Screening crystals of three elements by density

Among 12 crystals of three elements, one with a density of 7.7 g/cm³, within 0.2 g/cm³, was sought. Candidates were calculated one after another with PET-MAD-S 1.6 in UPET.

Known values of the mean atomic mass for the candidates were as follows.

| candidate | structure | mean atomic mass (u) |
|---|---|---|
| LaPt2Sn | P4/mmm | 161.9 |
| La3Si2F | P-4m2 | 82.0 |
| K3W4O12 | Im-3m | 55.0 |
| Hg2SeS | P-4m2 | 128.1 |
| Al2SbP | R3m | 51.7 |
| MgCuAg | Imma | 65.2 |
| Al5As3P2 | R3m | 42.2 |
| Hg3Te2Se | P3m1 | 156.0 |
| Zr4HfSe10 | R-3m | 88.9 |
| Cd3HgTe4 | P-43m | 131.0 |
| Si3Ge4Sn3 | Cm | 73.1 |
| GaIn3As4 | Pmm2 | 89.2 |

Earlier results for crystals of three elements showed that those with a higher mean atomic mass mostly had a higher density. This trend guided the choice of candidates.

First, Al2SbP was calculated. Its density came out as 3.5 g/cm³. Too low. A higher mean atomic mass was sought, and Hg2SeS, at 128.1 u, gave 7.6 g/cm³. It matched 7.7 g/cm³ within the tolerance, which identified it as the crystal looked for. The search took two runs.